Lattice parameter b of TiTa5Ru6 (P2/m) as a function of pressure

Sought: the pressure that gives TiTa5Ru6 (P2/m) a lattice parameter b of 4.30 Å, within 0.01 Å. All runs were made with PBEsol in SIESTA. No settings other than 0, 3, 6 and 12 GPa were considered in the calculations.

At 3 GPa, the first run yields 4.32 Å. The next run used 6 GPa, which gave 4.30 Å. This setting was chosen on the side indicated by physics, since pressure usually shortens the lattice parameters and the preceding value was too high. The deviation from the target is within the tolerance. The search was therefore closed.